Target: a minimum direct gap of 2.900 eV for TaO2F (P4_2/mmc), within 0.020 eV. Setting to vary: biaxial strain in the (001) plane. Each value is calculated with SCAN in VASP. The atomic positions and cells were first relaxed with PBE. Only -3, -1.5, 0, +1.5 and +3 % can be used as settings.

We start at 0 %. The result is 2.825 eV. The result lies below the target. To see which way to move, we run at −3 %. The value there is 2.985 eV. From the last two runs, a linear estimate gives about −1.4 %. The closest setting we can use is −1.5 %. This gives 2.913 eV. At −1.5 % we get 2.913 eV. This is within the tolerance, so the search ends here after three runs.